The target is a mean nearest-neighbour distance of 2.2124 Å for NbC (rock salt), with a tolerance of 0.0008 Å. The setting varied is biaxial strain in the (001) plane, and each point is calculated with PBEsol in Quantum ESPRESSO. Calculations are available only at 0, +0.8, +1.6 and +2.4 %.

Starting from 0 % gives 2.2236 Å. Since the first run, at the extreme setting, came out too high, the search can only move in one direction. +0.8 % comes next and gives 2.2176 Å. A linear estimate from the last two points gives about +1.49 %. The closest setting available, +1.6 %, gives 2.2121 Å. This is within the tolerance, so the search ends after three runs.

For reference, the full sequence of runs is tabulated below.

```
strain (%)  mean nearest-neighbour distance (Å)
0                                        2.2236
0.8                                      2.2176
1.6                                      2.2121
```